Which of 14 crystals that contain magnesium has a minimum direct gap of 1.1 eV, within 0.1 eV? Candidates are calculated one at a time with LDA in GPAW. The structures were not relaxed with the method used here but with r2SCAN. The table gives the known mean atomic mass for every candidate.

| candidate | structure | mean atomic mass (u) |
|---|---|---|
| MgZn4S5 | I-4 | 44.6 |
| MgZn3O4 | Cm | 35.6 |
| MgHgTe2 | I-42d | 120.0 |
| MgZnSeS | R3m | 50.2 |
| Mg2CdSeS2 | Cmc2_1 | 50.7 |
| Mg2GaCuSe4 | I-42m | 62.2 |
| MgSnO3 | P4mm | 38.2 |
| Mg2C3 | Pnnm | 16.9 |
| MgZnSeS | P3m1 | 50.2 |
| Mg2BeCd2HgTe6 | Pm | 104.1 |
| NaMgSb | P4/nmm | 56.4 |
| MgZnO2 | P-6m2 | 30.4 |
| MgTe | wurtzite | 76.0 |
| MgCdSe2 | R3m | 73.7 |

We rely on a trend found in earlier results for crystals that contain magnesium. A higher mean atomic mass there mostly comes with a smaller minimum direct gap. This trend informs which candidate to try. The first calculation, for Mg2GaCuSe4, gives 0.9 eV. Too low a result calls for a lower mean atomic mass. The candidate Mg2CdSeS2, at 50.7 u, gives 2.1 eV. A linear estimate gives a mean atomic mass of about 60.3 u. Among the remaining candidates, NaMgSb comes closest at 56.4 u. It gives 1.1 eV. This crystal is the one that was sought. Its value matches the target of 1.1 eV within the tolerance.